There are 9 crystals of space group R3m that contain phosphorus to choose from. The target is a transverse speed of sound of 7.60 km/s, with a tolerance of 0.09 km/s. The candidates are calculated one after another with PBEsol in Quantum ESPRESSO 7.5.

We begin with known values. The following table gives the mean nearest-neighbour distance of each candidate from earlier calculations.

| candidate | mean nearest-neighbour distance (Å) |
|---|---|
| InBP2 | 2.1173 |
| AlBP2 | 2.0760 |
| InBSbP | 2.1871 |
| B12AsP | 1.7720 |
| Al5As4P | 2.4291 |
| B2SbP | 2.0264 |
| GaInAsP | 2.4262 |
| GaBP2 | 2.0675 |
| Al3Ga2As3P2 | 2.4031 |

The choice of candidate follows earlier results. For crystals of space group R3m that contain phosphorus, the transverse speed of sound mostly falls as the mean nearest-neighbour distance rises.

The first candidate is GaBP2. Its transverse speed of sound comes out as 4.61 km/s.

This is too low. The next choice is B12AsP, which has a smaller mean nearest-neighbour distance of 1.7720 Å. Its result is 7.58 km/s.

The target of 7.60 km/s is met within the tolerance. The search over crystals took two runs.